Using VASP and PBEsol, we search for the biaxial strain in the (0001) plane at which RuMo (WC type) reaches a density of 11.649 g/cm³ within 0.030 g/cm³. Calculations are available only at the following settings: -3.6, -2.4, -1.2 and 0 %.

A first calculation at 0 % returns 11.432 g/cm³. Recall that stretching a crystal usually lowers its density. The value so far being too low, the next run takes -1.2 %, and the result is 11.630 g/cm³. This is within the tolerance, so the search ends.